At which strain along [0001] under uniaxial stress does the maximum zone-centre phonon frequency without LO shift of TaAgO3 (R-3c) reach 910.18 cm⁻¹, within 0.70 cm⁻¹? I answered this with PBEsol calculations in VASP. I have -1.5, -0.75, 0, +0.75 and +1.5 % to choose from when setting up runs, and nothing in between.

At +0.75 % the result is 900.44 cm⁻¹.

The result is too low. I made a second run at +1.5 % to find the direction, and it gives 896.85 cm⁻¹.

Drawing a straight line through the last two results puts the target near -1.28 %. So next is -1.5 %, giving 909.97 cm⁻¹.

The target of 910.18 cm⁻¹ is met within the tolerance, and the search stops.

Below is the full list of runs, in the same order as I carried them out.

| strain (%) | max. phonon at Γ, no LO shift (cm⁻¹) |
|---|---|
| 0.75 | 900.44 |
| 1.5 | 896.85 |
| -1.5 | 909.97 |